Search over share of Sb replaced by As for AlGa5Sb6 (C222). Target density: 5.021 g/cm³ ± 0.010 g/cm³. Method r2SCAN, program VASP 6.6.1. Runs are possible only at 0, 33.3, 66.7, 83.3 and 100 %.

The starting run, at 0 %, yields 5.283 g/cm³. Run one sat at the edge of the available settings and came out too high. With one side left to search, 66.7 % is next. Result: 5.145 g/cm³. Continuing past the last setting, 83.3 % gives 5.083 g/cm³. The last two runs put the target at about 100 % on a straight line. The closest setting, 100 %, gives 5.014 g/cm³. That meets the target of 5.021 g/cm³ within tolerance. Search closed after four runs.

Runs so far, in the order they were carried out:

```
share replaced (%)  density (g/cm³)
0                             5.283
66.7                          5.145
83.3                          5.083
100                           5.014
```